Finding a target band gap among crystals that contain nitrogen

Which of 13 crystals that contain nitrogen has a band gap of 5.0 eV, within 0.2 eV? To find out, the band gap is calculated with TASK in GPAW for one candidate at a time. The atomic positions and cell shapes had already been relaxed with PBEsol before the present calculations.

The known values of the mean atomic mass for all candidates are collected in the table below.

| candidate | structure | mean atomic mass (u) |
|---|---|---|
| AlGa2N3 | Immm | 35 |
| ScN | P6_3/mmc | 29 |
| ZnGeN2 | R3m | 42 |
| Ca3SbN | Pm-3m | 51 |
| Si5GeN8 | I-4 | 23 |
| PtN2 | Pa-3 | 74 |
| YScInN3 | Imm2 | 48 |
| InN | zinc blende | 64 |
| SiGe5N8 | I-4 | 36 |
| Al5GaN6 | P3m1 | 24 |
| Al7InN8 | P3m1 | 26 |
| Al3InN4 | P3m1 | 31 |
| Si3N4 | I-43d | 20 |

Earlier results for crystals that contain nitrogen show that those with a higher mean atomic mass mostly have a smaller band gap. We use this to guide the choice among the candidates. Starting with AlGa2N3, we obtain a band gap of 2.7 eV. We are below the target, so a crystal with a lower mean atomic mass comes next. For Si3N4, with 20 u, the value is 5.7 eV. The linear estimate from the last two results is a mean atomic mass of about 24 u. Among the remaining crystals, Al5GaN6, with 24 u, is nearest, and its value is 4.9 eV. Since the result falls within the tolerance, the search ends with this crystal.